Searching crystals of three elements for a target minimum direct gap

The question here is which of 13 crystals of three elements has a minimum direct gap of 4.7 eV, within 0.1 eV. We calculate the minimum direct gap one candidate at a time, with AM05 in SIESTA. The structures used here were relaxed beforehand with PBEsol. To guide the choice, here is the known mean atomic mass of each candidate.

```
candidate     structure  mean atomic mass (u)
ZrSiO4               P2                 30.55
MgZn3O4            P3m1                 35.56
Cd5HgS6              Cm                 79.58
YAlO3               R32                 32.78
ScNiSb     half-Heusler                 75.14
ZrMnO3              R-3                 38.83
ScGaN2           Pmn2_1                 35.67
La2ZnO4          I4/mmm                 58.17
LiAgF2               Cm                 38.20
HfTiO4             P2_1                 48.39
LiTaO3             R-3c                 47.18
VTlO3              Pbcm                 60.66
AlGaO3             C2/m                 28.94
```

The search draws on a trend seen in earlier results for crystals of three elements: a higher mean atomic mass mostly comes with a smaller minimum direct gap.

Our first calculation is for ScGaN2, with a result of 3.1 eV.

The result is below the target. Next is ZrSiO4, whose mean atomic mass is lower at 30.55 u, and it comes out at 4.6 eV.

That matches 4.7 eV within the tolerance, so this crystal is the one, found after two runs.